# A target maximum zone-centre phonon frequency without LO shift among crystals of three elements

Which of 13 crystals of three elements has a maximum zone-centre phonon frequency without LO shift of 338.7 cm⁻¹, within 20.0 cm⁻¹? The maximum zone-centre phonon frequency without LO shift is calculated with LDA in CP2K, one candidate at a time.

The following table shows the bulk modulus of each candidate. These values come from earlier calculations.

```
candidate	structure	bulk modulus (GPa)
MoSnSe4	P2/m	50
In3SbP2	P3m1	60
Cs4TiSe4	P-43m	18
CdPbI4	P3m1	18
ZrTiS4	P-3m1	48
B2AsN	P-4m2	214
GeSb4Se4	P-3m1	50
Si2PbC3	I-4m2	187
ScInN2	P4/mmm	208
AsTeI	P3m1	29
Mo4Te7Se	P3m1	45
AlGa3P4	P-4m2	90
Sc2Te2Se	R-3m	36
```

Earlier results for crystals of three elements show a pattern. Those with a higher bulk modulus mostly have a higher maximum zone-centre phonon frequency without LO shift. That helps steer the search.

First up is MoSnSe4, with a result of 252.7 cm⁻¹.

This is below the target. A candidate with a higher bulk modulus should help, and AlGa3P4 has one, at 90 GPa. Its result is 460.5 cm⁻¹.

The last two results define a straight line. It reaches the target at a bulk modulus of roughly 67 GPa. In3SbP2, at 60 GPa, is the nearest candidate left, and it gives 319.6 cm⁻¹.

It lies within the tolerance, so this is the crystal that was sought. The search took three runs.